To find which of 9 indium-doped crystals reaches a change in volume per atom of 1.43 % within 0.10 %, calculations with PBEsol in VASP 6.6.1 are made candidate by candidate. For each candidate, earlier calculations give the distance to the site's neighbours shown in the table.

```
candidate  crystal structure                                                             defect  mean distance to neighbours (Å)
CdS                rock salt                                         In-doped, cell of 32 atoms                            2.672
HfTiSi2C4               P3m1                                         In-doped, cell of 32 atoms                            2.205
Si7Ge                     Pm                                         In-doped, cell of 32 atoms                            2.533
TiZnCdSe4                I-4  In-doped, −3% biaxial strain in the (001) plane, cell of 35 atoms                            2.604
Ga2AsP                   R3m                                         In-doped, cell of 32 atoms                            2.554
GeFe2O4               spinel                                         In-doped, cell of 28 atoms                            2.043
AlGa2As3                Imm2                                         In-doped, cell of 30 atoms                            2.601
PbTe               rock salt                                         In-doped, cell of 32 atoms                            3.162
Ni2BiAs                P-6m2                                         In-doped, cell of 32 atoms                            2.584
```

Among indium-doped crystals, a larger distance to the site's neighbours has mostly gone with a smaller change in volume per atom in earlier results, and this guides the search.

The first candidate is In-doped Ni2BiAs, and its change in volume per atom comes out as −0.99 %. Too low a result calls for a smaller distance to the site's neighbours, and In-doped GeFe2O4, with 2.043 Å, gives 3.10 %. Taking a straight line through the last two results, a distance to the site's neighbours of about 2.264 Å should meet the target. This makes In-doped HfTiSi2C4, at 2.205 Å, the next choice, and it gives 2.86 %. With the result above the target, In-doped Si7Ge is chosen for its larger distance to the site's neighbours of 2.533 Å. It gives 1.42 %. Since this is within the tolerance of the target value, this crystal is the one that was looked for, found after four runs.